Here we search 8 films that contain sulfur for one with a surface energy of 0.52 J/m², accepting a deviation of 0.01 J/m². The calculations, made one candidate at a time, use PET-OMAD-S in UPET. Earlier calculations have already given the mean nearest-neighbour distance of every candidate. These values are collected in the following table.

```
candidate         crystal structure    film  mean nearest-neighbour distance (Å)
Cd2SeS(110)                  P4/mmm   5.5 Å                                 2.65
CuAsS(001)                     Pnma   5.5 Å                                 2.16
Na2S(010)                      Pnma  10.8 Å                                 2.71
ZnCd2Te2S(010)                   Cm   8.8 Å                                 2.47
K3SbS4(001)                   I-43m  15.3 Å                                 2.64
Pb4TeSeS2(11-20)                R3m   8.8 Å                                 2.81
GePbSeS(100)                 Pmn2_1  10.2 Å                                 2.59
Mg3Se2S(11-20)                 P3m1   6.2 Å                                 2.45
```

Earlier results for films that contain sulfur show that those with a larger mean nearest-neighbour distance mostly have a lower surface energy. We use this trend to guide our choice.

We begin with ZnCd2Te2S(010). Its surface energy comes out as 0.29 J/m². Since the value is too low, the next candidate should have a smaller mean nearest-neighbour distance. We take CuAsS(001) (2.16 Å) and find 0.98 J/m². The result lies above the target. We therefore turn to Mg3Se2S(11-20), which has a larger mean nearest-neighbour distance of 2.45 Å, and obtain 0.54 J/m². At this point the search has no crystal to propose. With 0.52 J/m² as the goal, the results so far and the rule we followed indicate a mean nearest-neighbour distance between 2.45 Å and 2.47 Å for the wanted crystal. None of the remaining candidates has a value in that range. For reference, the closest result was that of Mg3Se2S(11-20), at 0.54 J/m².